Which of 10 crystals that contain vanadium has a formation energy of −0.5168 eV/atom, within 0.0300 eV/atom? We calculate the formation energy for one candidate at a time with r2SCAN in the unnamed plane-wave code. The table below shows the mean nearest-neighbour distance of each candidate, as found in earlier calculations.

\begin{tabular}{lrr}
\hline
candidate & structure & mean nearest-neighbour distance (Å) \\
\hline
VS & NiAs type & 2.3785 \\
VWPC & R3m & 2.1812 \\
V2CoRuGe2 & Pmn2\_1 & 2.4302 \\
TiVB2 & P4/mmm & 2.1929 \\
V6SiSn & Pm-3 & 2.3617 \\
TiVCN & P3m1 & 2.0772 \\
V3Ga2WC2 & P3m1 & 2.1939 \\
TaV2Ge6 & C222 & 2.5905 \\
Ta2VRu2N5 & P-6m2 & 2.1011 \\
V5Si & Cmmm & 2.5364 \\
\hline
\end{tabular}

Among crystals that contain vanadium, those with a larger mean nearest-neighbour distance mostly have a higher formation energy, according to earlier results. The search follows this.

The first calculation, for VWPC, gives a formation energy of −0.3441 eV/atom.

This lies above the target. We move to a smaller mean nearest-neighbour distance and pick TiVCN (2.0772 Å). It gives −1.0774 eV/atom.

This lies below the target. We move to a larger mean nearest-neighbour distance and pick Ta2VRu2N5 (2.1011 Å). It gives −0.4231 eV/atom.

The search ends without a match. By the results so far and the search rule, the wanted crystal should have a mean nearest-neighbour distance between 2.0772 Å and 2.1011 Å. No untried candidate lies in that range. The closest result was Ta2VRu2N5's, at −0.4231 eV/atom.